### Finding the biaxial strain in the (001) plane that gives HgBr2 (P4_2/nmc) a set maximum zone-centre phonon frequency without LO shift

We want the biaxial strain in the (001) plane at which the maximum zone-centre phonon frequency without LO shift of HgBr2 (P4_2/nmc) reaches 168.46 cm⁻¹, within 0.50 cm⁻¹. r2SCAN+D3(BJ) calculations in VASP 6.6.1 answer this. We can run the calculation only at -3, -2, -1 and 0 %.

Run one uses −2 % and yields 171.36 cm⁻¹.

Too high. To find the direction we need a second point. At −1 % the result is 168.20 cm⁻¹.

This meets the target of 168.46 cm⁻¹. The search ends.

Between the runs, exactly 168.46 cm⁻¹ lies at about −1.08 %.